To find where the lattice parameter b of TiSiO4 (Cmmm) comes to 6.3824 Å, within 0.0200 Å, we vary the share of O replaced by F and calculate each setting with PBE in GPAW 26.7.0. Each candidate setting must come from this list: 0, 6.25, 12.5 and 25 %.

The first run, at 12.5 %, gives 6.5422 Å. Too high. To find the direction, we add a run at 6.25 % and obtain 6.4473 Å. A straight line through the last two runs reaches the target at about 2.0 %. The nearest available setting is 0 %, and it gives 6.3714 Å. This result lies close enough to the target of 6.3824 Å, and the search ends after three runs.